The electron affinity of 12 films that contain indium is calculated one by one with r2SCAN+D3(BJ) in VASP until one comes to 3.837 eV within 0.030 eV. The crystal structures were relaxed beforehand with r2SCAN.

Earlier calculations give the band gap of each candidate, listed below.

| candidate | crystal structure | film | band gap (eV) |
|---|---|---|---|
| AlInP2(100) | P-4m2 | 18.0 Å | 1.38 |
| In2O3(100) | C2/m | 5.8 Å | 1.24 |
| GaInSbP(11-20) | P3m1 | 4.2 Å | 1.62 |
| Al2InSb3(100) | Imm2 | 8.9 Å | 1.07 |
| GaIn2SbAs2(010) | Imm2 | 19.3 Å | 0.64 |
| InBSb2(11-20) | P3m1 | 8.1 Å | 0.38 |
| AlIn2P3(010) | Cc | 10.5 Å | 1.87 |
| AlInSbP(11-20) | R3m | 6.4 Å | 0.67 |
| Ga3In2As4P(11-20) | R3m | 8.2 Å | 1.41 |
| Ga2InSbAs2(11-20) | P3m1 | 6.4 Å | 0.55 |
| Al3GaIn2As3P3(010) | Cm | 18.2 Å | 1.45 |
| In2SbAs(11-20) | R3m | 6.7 Å | 0.55 |

The candidates are films that contain indium. Earlier results for films that contain indium indicate that a larger band gap mostly comes with a smaller electron affinity, and this guides which candidate is tried. GaIn2SbAs2(010) comes first and gives 4.102 eV. The result exceeds the target. Next is Al2InSb3(100), whose band gap is larger at 1.07 eV, and it gives 3.944 eV. A linear estimate through the last two points gives a band gap of about 1.36 eV, so AlInP2(100), at 1.38 eV, is next. It yields 4.160 eV. With AlInP2(100), the result moved the wrong way despite its band gap. Other factors play a part, and the search goes on. The next candidate, GaInSbP(11-20), has a larger band gap of 1.62 eV and gives 3.820 eV. With 3.820 eV, GaInSbP(11-20) meets the target of 3.837 eV.